The task is to find which of 11 crystals of space group P3m1 that contain sulfur has a longitudinal speed of sound of 3.04 km/s, within 0.07 km/s. For this, the longitudinal speed of sound of one candidate after another is calculated with LDA, using CP2K. Earlier calculations have provided the mean nearest-neighbour distance of all candidates. They are collected in the following table.

| candidate | mean nearest-neighbour distance (Å) |
|---|---|
| Zn2CdS3 | 2.329 |
| Zn3HgSe2S2 | 2.364 |
| CdHg2Te2S | 2.656 |
| Zn5HgS6 | 2.313 |
| GeSnSeS | 2.614 |
| Cd2Hg2SeS3 | 2.532 |
| Zn2Hg2SeS3 | 2.384 |
| LaYS3 | 2.742 |
| Cd2HgS3 | 2.514 |
| CdZnS2 | 2.354 |
| Ge2SnS3 | 2.599 |

From earlier results it is known that, for crystals of space group P3m1 that contain sulfur, the longitudinal speed of sound is mostly lower when the mean nearest-neighbour distance is larger. This rule, which is limited to crystals of space group P3m1 that contain sulfur, is followed here.

First, CdZnS2 is calculated, and a value of 4.73 km/s is found. This result is too high, so a crystal with a larger mean nearest-neighbour distance is chosen next: CdHg2Te2S, whose mean nearest-neighbour distance is 2.656 Å. It gives 3.07 km/s. With this crystal the target is reached, so no further candidates need to be calculated.